This section describes a search among 12 crystals of space group P-3m1 that contain oxygen for a mean nearest-neighbour distance of 2.2102 Å, with a tolerance of 0.0100 Å. Calculations are performed with PET-MAD-S 1.6 in UPET, one candidate at a time.

Known values of the mean atomic mass for the candidates are collected in the table below.

| candidate | mean atomic mass (u) |
|---|---|
| NaLiV2O4 | 24.5 |
| Ba3ZrSn2O9 | 59.0 |
| Ba3Nb2SnO9 | 57.4 |
| W2MoO9 | 50.6 |
| ZrHf2O6 | 60.5 |
| Lu2O3 | 79.6 |
| Ba3SrNb2O9 | 55.3 |
| MgHfIn2O6 | 52.8 |
| K3Cr2AgO8 | 32.7 |
| Sb2O3 | 58.3 |
| MgZn2O3 | 33.8 |
| GaInCu2O4 | 47.0 |

Earlier results for crystals of space group P-3m1 that contain oxygen show that those with a higher mean atomic mass mostly have a larger mean nearest-neighbour distance. This is used to guide the choice of candidates. The first candidate is GaInCu2O4, for which a mean nearest-neighbour distance of 1.9056 Å is obtained. A higher mean atomic mass is sought in the next candidate because the last result lies below the target. This leads to Lu2O3, with 79.6 u, which gives 2.2136 Å. The search ends here, since this crystal reaches the target of 2.2102 Å within the tolerance after two runs.